The search covers 9 films that contain indium, looking for one with an ionisation energy of 5.50 eV, within 0.02 eV. Each candidate is calculated separately with PBE+rVV10L in VASP. The structures themselves come from an earlier relaxation with PBEsol.

Earlier calculations supply one number per candidate, the band gap:

```
candidate              crystal structure                    film  band gap (eV)
InP(10-10)                      wurtzite                  14.4 Å           0.96
AlGaInAs3(100)                      Imm2                   8.2 Å           0.93
LiInO2(100)                     I4_1/amd                  10.8 Å           1.88
InN(11-20)                      wurtzite                   7.1 Å           0.52
ScGa2InO6(10-10)                   P-3m1                   5.7 Å           2.12
InAlN2(110)                        I-42d                   5.0 Å           0.67
YIn2N3(010)                         Immm                   9.6 Å           0.46
ScAlIn2N4(010)                         –   8 Å, N at the surface           1.17
Sc5Al5In10Sb4N16(010)                  –  8 Å, Sb at the surface           0.91
```

Among films that contain indium, a larger band gap has mostly gone with a higher ionisation energy in earlier results, and the search uses this to pick candidates.

1. The search starts with YIn2N3(010), whose ionisation energy turns out to be 4.09 eV.
2. The result lies below the target. We move to a crystal with a larger band gap, ScGa2InO6(10-10) (2.12 eV), and get 6.69 eV.
3. If the last two results are joined by a straight line, the target falls at a band gap of roughly 1.36 eV. Of the remaining crystals, ScAlIn2N4(010) (1.17 eV) is nearest, and it yields 4.90 eV.
4. Since the result is too low, the search turns to LiInO2(100), whose band gap is larger at 1.88 eV. Its result is 5.50 eV.

That is close enough to the target to end the search, after four runs, with this crystal.